We now ask which of 13 crystals that contain magnesium has a minimum direct gap of 4.44 eV, within 0.20 eV, calculating the minimum direct gap for one candidate at a time with r2SCAN+D3(BJ) in the unnamed code.

Before starting, we list the mean nearest-neighbour distance of each candidate, which is known from earlier calculations.

```json
[
  {"candidate": "MgAl2O4", "structure": "spinel", "mean nearest-neighbour distance (Å)": 1.915},
  {"candidate": "MgSn3O4", "structure": "Pmm2", "mean nearest-neighbour distance (Å)": 2.093},
  {"candidate": "Mg2HfSiO6", "structure": "R3", "mean nearest-neighbour distance (Å)": 1.871},
  {"candidate": "Mg2SeS", "structure": "P-4m2", "mean nearest-neighbour distance (Å)": 2.479},
  {"candidate": "Mg2SiGeN4", "structure": "I-4", "mean nearest-neighbour distance (Å)": 1.845},
  {"candidate": "MgSi2SnO7", "structure": "C2", "mean nearest-neighbour distance (Å)": 1.696},
  {"candidate": "CaMg3Se4", "structure": "Cm", "mean nearest-neighbour distance (Å)": 2.585},
  {"candidate": "MgZn2Te3", "structure": "Imm2", "mean nearest-neighbour distance (Å)": 2.655},
  {"candidate": "Mg2SiSnO6", "structure": "R3", "mean nearest-neighbour distance (Å)": 1.872},
  {"candidate": "MgSn5O6", "structure": "Pmm2", "mean nearest-neighbour distance (Å)": 2.127},
  {"candidate": "MgCdH4O4", "structure": "C2/m", "mean nearest-neighbour distance (Å)": 1.205},
  {"candidate": "MgHgTe2", "structure": "I-42d", "mean nearest-neighbour distance (Å)": 2.791},
  {"candidate": "MgZnO2", "structure": "Pmc2_1", "mean nearest-neighbour distance (Å)": 1.957}
]
```

For crystals that contain magnesium, earlier results suggest that the mean nearest-neighbour distance and the minimum direct gap tend to move in opposite directions: a larger mean nearest-neighbour distance mostly comes with a smaller minimum direct gap. This helps us choose among the candidates.

We start with MgHgTe2, whose minimum direct gap comes out as 1.30 eV. To raise the result, a candidate with a smaller mean nearest-neighbour distance is selected: Mg2SiSnO6 (1.872 Å), giving 4.55 eV. With this result inside the tolerance, we have found the crystal we were looking for.